Which thickness of a film with (001) faces gives NiCu (C2/m) the mean nearest-neighbour distance we want?

The task is to find the thickness of a film with (001) faces at which NiCu (C2/m) has a mean nearest-neighbour distance of 2.4547 Å, within 0.0020 Å. I use MEAM in LAMMPS 22 Jul 2025 for the calculations. Runs are available at 3.8, 7.7, 11.5 and 15.4 Å and at no other setting.

I start at 11.5 Å and get 2.4822 Å. The value is above the target. With a single run I cannot tell the direction, so I try 15.4 Å next and get 2.4879 Å. That step moved away from the target, so I switch to the other side, at 7.7 Å. It gives 2.4713 Å. That step was in the right direction, though too small. At 3.8 Å, further along, I get 2.4539 Å. This meets the target of 2.4547 Å within the tolerance, and the search stops.